The question was which strain along [0001] under uniaxial stress brings the mean nearest-neighbour distance of AlIn2P3 (P3m1) to 2.482 Å, give or take 0.001 Å. I answered it with PBE runs in VASP. Keep in mind that the settings are limited to -1.6, -0.8, 0, +0.8 and +1.6 %.

First I tried -0.8 %. The result was 2.469 Å.

The value so far is too low. We know that stretching a crystal usually moves its atoms apart. So I tried +0.8 % next. It gives 2.478 Å.

A straight line through the last two runs reaches the target at about +1.51 %. The nearest available setting is +1.6 %. It gave 2.482 Å.

This lies within the tolerance of the target. The search took three runs.